The aim was to find which of 11 crystals that contain platinum had a minimum direct gap of 0.941 eV, within 0.070 eV. The minimum direct gap was calculated with PBE in FLEUR for one candidate at a time. Structural relaxation had been carried out separately, with PBEsol, prior to these calculations.

The mean atomic mass of each candidate was already known and is listed in the following table.

| candidate | mean atomic mass (u) |
|---|---|
| K2PtCl4 (P4/mmm) | 59 |
| CsRbPtCl6 (F-43m) | 70 |
| Cs2PtCl4 (P4/mmm) | 86 |
| TiPtSi (half-Heusler) | 90 |
| Cs2PtI6 (Fm-3m) | 136 |
| Rb2PtCl4 (P4/mmm) | 73 |
| K2Pt (antifluorite) | 91 |
| ScPtSb (half-Heusler) | 121 |
| Sr4PtO6 (R-3c) | 58 |
| HfPtGe (half-Heusler) | 149 |
| PtPb4O6 (R-3c) | 102 |

Among crystals that contain platinum, a higher mean atomic mass had been found mostly to go with a smaller minimum direct gap in earlier results. The search made use of this trend.

1. The search began with Sr4PtO6, which gave a minimum direct gap of 2.291 eV.
2. To lower the result, a candidate with a higher mean atomic mass was selected, namely ScPtSb (121 u). It gave 0.926 eV.

This crystal matched the target of 0.941 eV, and the search ended after two runs.